Target: a lattice parameter a of 6.37 Å, within 0.06 Å, among 13 crystals with the rock-salt structure. Candidates are computed one by one using PET-OMAD-S in UPET 0.3.1. Candidates and their mean atomic mass, known beforehand:

```
candidate,mean atomic mass (u)
NaH,12
TaAs,128
CdS,72
AsTe,101
NiS,45
CdSe,96
ZrSb,106
ZnO,41
LaAs,107
NbP,62
LaTe,133
SrS,60
CdTe,120
```

Earlier results show that, for crystals with the rock-salt structure, the lattice parameter a is mostly larger when the mean atomic mass is higher. This guides which candidate comes next. First up is CdSe: 5.63 Å. Too low. Next is TaAs, with the higher mean atomic mass of 128 u, giving 5.22 Å. The result for TaAs went against the expected trend, so factors besides the mean atomic mass matter. The search goes on. Since the value is too low, we pick LaTe with its higher mean atomic mass (133 u) and obtain 6.39 Å. That matches 6.37 Å within tolerance, and this crystal is the one looked for, found after three runs.